## Locating the biaxial strain in the (0001) plane at which LiNO3 (R-3c) reaches a set minimum optical phonon frequency

The task is to find the biaxial strain in the (0001) plane that puts the minimum optical phonon frequency of LiNO3 (R-3c) at 122 cm⁻¹, with a tolerance of 1 cm⁻¹. We calculate with PBEsol, using VASP 6.6.1. The available settings are 0, +0.8, +1.6 and +2.4 %. There are no runs at any other setting.

We start at 0 %. That gives 133 cm⁻¹. Too high at an extreme setting means the search can only move one way. The next run uses +0.8 % and returns 128 cm⁻¹. On a straight line through the last two results, the target sits at about +1.76 %. At +1.6 %, the nearest setting, we get 125 cm⁻¹. A straight line through the last two runs reaches the target at about +2.40 %. The nearest available setting is +2.4 %, which gives 122 cm⁻¹. That meets the target of 122 cm⁻¹ within the tolerance, which ends the search.

All runs so far, in the sequence in which they were made, are collected below.

```
strain (%),min. optical phonon at Γ (cm⁻¹)
0,133
0.8,128
1.6,125
2.4,122
```